Search among crystals of three elements for a given transverse speed of sound

A transverse speed of sound of 1.640 km/s, within 0.100 km/s, is the target for a search among 8 crystals of three elements. The calculations use PET-MAD-S 1.6 in UPET 0.3.1, one candidate after another. Known values of the mean atomic mass for all candidates:

| candidate | structure | mean atomic mass (u) |
|---|---|---|
| Nb2AsP | Imm2 | 73 |
| TaNb3N5 | Cm | 59 |
| LaWB4 | Cmmm | 61 |
| TaNbC | P31m | 95 |
| Na6BiSb | P-6m2 | 59 |
| YCdPd | half-Heusler | 103 |
| Cd4HgTe5 | R3m | 129 |
| Ga4BiSb3 | Pmm2 | 107 |

Among crystals of three elements, a higher mean atomic mass has mostly gone with a lower transverse speed of sound in earlier results, and the search uses this as a guide.

The calculation for Nb2AsP comes first and yields 3.585 km/s. The result is too high. A crystal with a higher mean atomic mass follows, Ga4BiSb3 at 107 u, and gives 2.148 km/s. To lower the result, a crystal with a higher mean atomic mass is taken: Cd4HgTe5 (129 u). Its result is 1.204 km/s. The search ends without a match. From the results so far and the rule that guided the search, the wanted crystal should have a mean atomic mass between 107 u and 129 u, yet no untried candidate falls in that range. The closest result was 1.204 km/s, for Cd4HgTe5.